# Searching crystals that contain titanium for a target density

Can one of 11 crystals that contain titanium reach a density of 5.58 g/cm³? A match within 0.10 g/cm³ counts. We test candidates one after another with PBEsol, run in Quantum ESPRESSO 7.5. For each candidate, the table shows its known mean atomic mass.

\begin{tabular}{lrr}
\hline
candidate & structure & mean atomic mass (u) \\
\hline
BaZrTiSnO6 & P4mm & 49 \\
Ti4VCN4 & Immm & 31 \\
Ti5VN6 & C2/m & 31 \\
Ti2CN & C2/m & 30 \\
TiAl2Pd3 & P-3m1 & 70 \\
BaSrHfTiO6 & Pmm2 & 55 \\
CdTiO3 & Pna2\_1 & 42 \\
Hf2Ti2AlN3 & P-3m1 & 65 \\
Ti4FeCuIr2 & R-3m & 87 \\
Ti2NiMo & P4/mmm & 63 \\
BaTiNi2Sb2 & R3m & 91 \\
\hline
\end{tabular}

The choice follows a trend seen in earlier results for crystals that contain titanium. In these crystals, the density mostly rises with the mean atomic mass. A higher mean atomic mass usually means a higher density.

First up is Ti4FeCuIr2, with a density of 10.33 g/cm³. To bring the value down, we need a lower mean atomic mass. Ti2CN has 30 u and gives 5.28 g/cm³. The result is below the target. We turn to a crystal with a higher mean atomic mass: Ti5VN6, at 31 u. Its result is 5.66 g/cm³. This is the crystal the search was looking for.